Among 13 crystals that contain oxygen, the search looks for one whose maximum zone-centre phonon frequency without LO shift comes to 585 cm⁻¹, give or take 10 cm⁻¹, calculating candidates one by one with MACE-MPA-0 in MACE. For every candidate, the bulk modulus is known from previous calculations, as the following table shows.

```
candidate	bulk modulus (GPa)
ScRuBi2O6 (P4/mmm)	160
HfSiGe2O8 (Pm)	217
Ti2TaNbO8 (Pnc2)	207
IrO2 (rutile)	256
MgHf2ZnO6 (R3)	149
LaEuO3 (P3m1)	102
Ba3RhSbO7 (I4mm)	97
Cu4SiGeO8 (I-4)	111
BaSr2Hf3O9 (P-3m1)	162
ScAlSi2O7 (C2)	167
Mg4MnO5 (R-3m)	147
SrCaSn2O6 (Fm-3m)	146
ScInCdO4 (Imma)	129
```

The choice is guided by a trend seen in earlier results for crystals that contain oxygen: those with a higher bulk modulus mostly have a higher maximum zone-centre phonon frequency without LO shift as well. To start with, SrCaSn2O6 is calculated and gives 799 cm⁻¹. The value lies above the target. A lower bulk modulus is needed, and Ba3RhSbO7, with 97 GPa, gives 590 cm⁻¹. With that, the target of 585 cm⁻¹ is met within the tolerance, and the search has found its crystal after two runs.